# Which of the crystals of three elements has the wanted band gap

We're looking among 11 crystals of three elements for one with a band gap of 2.5 eV, give or take 0.1 eV. Each candidate is calculated with M11-L in VASP, one after the other. The structures weren't relaxed again. They had been relaxed with r2SCAN before.

The mean atomic mass of every candidate is known in advance, so here it is.

```
candidate  structure  mean atomic mass (u)
YBiO4           C2/c                 60.31
ZrSiO4      I4_1/amd                 30.55
SiGe5N8         R-3m                 35.95
LaBiO4          C2/c                 68.65
IrWO4         I4_1md                 73.34
NaZnP         P4/nmm                 39.78
Ge2PN3          P2_1                 36.38
Si2PN3          P2_1                 21.53
ZnCd2Te3      Cmc2_1                112.17
Al3NiRu2       P-3m1                 56.96
GaAuTe2        I-42d                130.47
```

We can lean on what is known for crystals of three elements. There, those with a higher mean atomic mass have mostly shown a smaller band gap, and this guides the choice.

For the first run we take IrWO4 and get 0.0 eV. The value is below the target, so we move to Si2PN3, with its lower mean atomic mass of 21.53 u. It gives 2.5 eV. Since the result is within the tolerance of the target value, this is the crystal we wanted.